### On the pressure required for a given lattice parameter c of TaVO5 (P2/m)

The aim is to find the pressure at which the lattice parameter c of TaVO5 (P2/m) equals 12.32 Å, within a tolerance of 0.02 Å. The calculations use PBEsol in the unnamed code. The set of settings at which calculations were possible is limited to 0, 5, 10 and 20 GPa.

At 0 GPa, the initial run yields 12.51 Å.

The search has so far produced a value that is too high. As pressure usually shortens the lattice parameters, the next run is made at 10 GPa, which returns 12.32 Å.

This value meets the target of 12.32 Å within the tolerance, so no further runs are required.